Which of 12 crystals of space group P-6m2 that contain cobalt has a density of states near the Fermi level of 0.75 states/eV per atom, within 0.02 states/eV per atom? The density of states near the Fermi level is calculated with PBE in GPAW, one candidate at a time. Prior to the calculations, each structure was relaxed using PBEsol.

The candidates and their known mean atomic masses are listed here.

| candidate | mean atomic mass (u) |
|---|---|
| TaCo6W | 90 |
| AlCo3 | 51 |
| CoCu6Pt | 79 |
| Co3Au3Sn2 | 126 |
| Co2SbP | 68 |
| Co2GeP | 55 |
| Co2AsP | 56 |
| Mn2CoIrGe2 | 84 |
| Co4SiGe | 56 |
| TaNbCo6 | 78 |
| NbCo6W | 79 |
| Al7Co | 31 |

The choice is guided by earlier results for crystals of space group P-6m2 that contain cobalt. In these, a higher mean atomic mass mostly accompanies a higher density of states near the Fermi level.

The calculation for Co4SiGe, the first candidate, yields 0.94 states/eV per atom.

A value above the target calls for a lower mean atomic mass. The choice is Al7Co, whose mean atomic mass is 31 u, and its result is 0.43 states/eV per atom.

By a linear estimate from the last two results, the target corresponds to a mean atomic mass near 47 u. AlCo3, with 51 u, is the closest remaining candidate and gives 0.75 states/eV per atom.

This is the crystal sought. The search ends after three runs.